## Dependence of the density of HfTi3O8 (Cmmm) on share of O replaced by S

The target is a density of 4.11 g/cm³ ± 0.02 g/cm³ for HfTi3O8 (Cmmm). The share of O replaced by S is varied, and each setting is evaluated with WC in SIESTA. Runs can be carried out at 0, 25, 50, 87.5 and 100 % and at no other settings.

The first run, at 87.5 %, gave 4.15 g/cm³. As the result lies above the target and the trend is not yet known, a second point was calculated at 25 %, with the result 5.28 g/cm³.

This moved away from the target. The direction was therefore reversed, and 100 % gave 4.05 g/cm³. It was found that 4.11 g/cm³ falls between the results for 87.5 % and 100 %, which are neighbouring settings, while neither result is within the tolerance. The search was therefore ended without a match. 87.5 % is the closest, at 4.15 g/cm³. A linear estimate places the target at about 92 %.

For reference, the runs described above are tabulated below in order of execution.

```
share replaced (%),density (g/cm³)
87.5,4.15
25,5.28
100,4.05
```